Target: a formation energy of -0.537 eV/atom ± 0.070 eV/atom, sought among 15 crystals that contain zinc. Each candidate is a separate SevenNet-l3i5 calculation in SevenNet. Values of mean nearest-neighbour distance from earlier calculations are listed for every candidate below.

```
candidate             mean nearest-neighbour distance (Å)
MgZn2Te3 (I-4m2)                                     2.71
Mg3Zn5O8 (Pm)                                        1.99
ZnHg5Te3Se3 (Cm)                                     2.71
Zn2PH (P-6m2)                                        2.31
MgZn2S3 (P3m1)                                       2.37
RbZnCO3F (P-6m2)                                     1.76
Zn4HgTe2Se3 (R3m)                                    2.56
Zn2GaInO5 (P6_3/mmc)                                 2.00
HfZn2AuPd4 (R-3m)                                    2.70
Na6ZnAlSn (C2/m)                                     2.97
Zn2Be2TeSe3 (Pmm2)                                   2.35
MgZn2Se3 (I-4m2)                                     2.51
La6ZnSiC2 (P4/mmm)                                   2.78
Zn4TeSeS2 (Pm)                                       2.43
CaZnSn2O6 (R3)                                       2.09
```

Earlier work on crystals that contain zinc suggests that their mean nearest-neighbour distances and formation energies mostly rise together, a larger mean nearest-neighbour distance going with a higher formation energy. That guided the selection here. Starting with CaZnSn2O6, the calculated formation energy is -1.878 eV/atom. Too low. Moving to a larger mean nearest-neighbour distance, the search takes La6ZnSiC2, at 2.78 Å, which returns -0.256 eV/atom. Taking the last two results as points on a straight line places the target at a mean nearest-neighbour distance near 2.66 Å. With 2.70 Å, HfZn2AuPd4 is the nearest remaining candidate. It gives -0.559 eV/atom. That matches -0.537 eV/atom closely enough, so the search stops after three runs.